The aim of this series of runs is to find the strain along [0001] under uniaxial stress at which the density of Ga3In5Se6S2 (P3m1) reaches 5.18 g/cm³, within 0.01 g/cm³. Each run is a PBE+D3(BJ) calculation in VASP. The settings available for runs are -1.6, -0.8, 0, +0.8 and +1.6 %, and each run uses exactly one of them.

Starting at 0 %, the value obtained is 5.12 g/cm³. The value so far was too low, and since stretching a crystal usually lowers its density, the search moved to −0.8 %, which gave 5.15 g/cm³. Drawing a straight line through the two most recent results puts the target at about −1.60 %. The closest setting that can be used is −1.6 %, which gives 5.18 g/cm³. That result lies close enough to the target of 5.18 g/cm³, and no further runs were needed.